The question is at which pressure the minimum optical phonon frequency of FeSi (P2_13) reaches 235.9 cm⁻¹, within 0.6 cm⁻¹. Calculations with r2SCAN in VASP answer it. Calculations are available only at 0, 4, 8 and 12 GPa.

The first run, at 0 GPa, gives 231.9 cm⁻¹.
The value from the first run, made at an extreme setting, lies below the target. With the search thus confined to one side, 8 GPa follows and gives 240.3 cm⁻¹.
Drawn through the last two runs, a straight line meets the target at about 3.8 GPa. The next run is at 4 GPa, the nearest setting, and gives 236.2 cm⁻¹.
This is close enough to the target, and three runs suffice.